This memo tracks a search on Zn2AlAgS4 (I-42m). The share of S replaced by O is varied until the density is 5.598 g/cm³ within 0.090 g/cm³. All runs use LDA in CP2K 2026.2. Runs are possible at 0, 25, 50, 75 and 100 % only.

We begin at 100 % and get 5.838 g/cm³.

The first run used a setting at the end of the range. Its result was too high. Only settings on one side remain. The next run uses 75 %. It gives 5.393 g/cm³. The search ends without a match. 75 % and 100 % are neighbours, and their results bracket 5.598 g/cm³. Both miss the tolerance. The closest is 75 % at 5.393 g/cm³. Linear interpolation puts the target near 87 %.